## Finding the biaxial strain in the (001) plane that gives Al3In2As5 (C2) a chosen band gap

Our question is at what biaxial strain in the (001) plane the band gap of Al3In2As5 (C2) reaches 1.35 eV, allowing a tolerance of 0.02 eV. To answer it, we run calculations with HSE06@PBE in GPAW 26.7.0. It is important to know that the atomic positions and cell shapes came from an earlier relaxation with PBE. Only -2, -1, 0, +1 and +2 % are available as settings for the runs, and any answer must be chosen from among them.

The first run is made at 0 % and gives a value of 1.48 eV.
The value is above the target. Since one run does not show the direction, we try +1 % next and get 1.34 eV.
That result is close enough to the target, 1.35 eV, and the search ends after two runs.
Between the runs, the value would pass through exactly 1.35 eV at about +0.93 %, according to interpolation.